We seek the share of Cd replaced by Sb at which CdCl2 (R-3m) has a distance to the site's neighbours of 2.7070 Å, to within 0.0030 Å, and determine it with SevenNet-0+D3(BJ) calculations in SevenNet 0.13.0. Calculations are available only at the following settings: 0, 8.33, 14.29 and 25 %.

At 14.29 %, the starting point, the result is 2.7157 Å. That lies above the target, but from one point we cannot yet tell the direction. A second run at 0 % gives 2.6605 Å. The target thus lies between the results at 0 % and 14.29 %, so the next run is made at 8.33 %, between the two. It gives 2.7066 Å. The target of 2.7070 Å is thus met within the tolerance, and the search ends. For completeness, interpolation between the runs gives about 8.59 % for exactly 2.7070 Å.

Taken together, the runs just described form the sequence shown in the table below.

| share replaced (%) | mean distance to neighbours (Å) |
|---|---|
| 14.29 | 2.7157 |
| 0 | 2.6605 |
| 8.33 | 2.7066 |